Which of 10 crystals of space group Cm has a volume per atom of 22.4 Å³, to within 0.9 Å³? I answer it with MACE-MPA-0 in MACE 0.3.16, one candidate after another. The mean atomic mass is known for all candidates, as listed below.

<table>
<tr><th>candidate</th><th>mean atomic mass (u)</th></tr>
<tr><td>Zr5Se3S</td><td>80.57</td></tr>
<tr><td>TaNb3VN5</td><td>58.06</td></tr>
<tr><td>Si6Ge2SnC3</td><td>39.04</td></tr>
<tr><td>Zr2Nb3Si2N3</td><td>55.94</td></tr>
<tr><td>In4Sb2AsP</td><td>101.09</td></tr>
<tr><td>GaIn2Sb3</td><td>110.77</td></tr>
<tr><td>MnCo2Ni4PtB8</td><td>43.07</td></tr>
<tr><td>Mg2GeTe2O2</td><td>58.35</td></tr>
<tr><td>Ta3NbO10</td><td>56.84</td></tr>
<tr><td>Zr2HfMoC2N2</td><td>63.62</td></tr>
</table>

Earlier results for crystals of space group Cm show that those with a higher mean atomic mass mostly have a larger volume per atom, and I use that to guide the choice.

My first calculation is for Si6Ge2SnC3 and gives 16.4 Å³.

The value is too low. Next is Zr2Nb3Si2N3, with a higher mean atomic mass of 55.94 u, and it gives 13.7 Å³.

Against the rule of thumb, Zr2Nb3Si2N3 takes me further from the target. Clearly more than the mean atomic mass matters. Since the result lies below the target, I pick Zr5Se3S, whose mean atomic mass is higher at 80.57 u. It gives 22.0 Å³.

It falls within the tolerance, so this crystal is the one, found after three runs.